We used Quantum ESPRESSO with PBE to work out which pressure gave MoC (WC type) a lattice parameter a of 2.8636 Å, allowing 0.0030 Å either way. Only the settings 0, 5, 10, 15 and 20 GPa are admissible for the calculations.

We opened with a run at 20 GPa. It returned 2.8590 Å. Since pressure usually shortens the lattice parameters, and our value was too low, we went to 15 GPa next. It came out at 2.8715 Å. So the search ended without a setting that hit 2.8636 Å. The results for 15 GPa and 20 GPa sat on either side of it, and no setting lay between those two. Neither was within the tolerance. The nearer was 20 GPa, giving 2.8590 Å. By linear interpolation the target would have been reached at about 18.2 GPa.